The question was at which strain along [010] under uniaxial stress Ti2AlGa (Cmmm) would have a mean nearest-neighbour distance of 2.7931 Å, to within 0.0010 Å. Calculations with PBE in VASP were used to answer it. Runs were possible only at the settings -0.75, 0, +0.75 and +1.5 %, so the calculations were limited to these values.

I started at 0 %, which gave 2.8064 Å. The value was above the target. Since one run could not show the direction, a second run was made at +1.5 %, which gave 2.7932 Å. This result was close enough to the target of 2.7931 Å, and the search was stopped after two runs.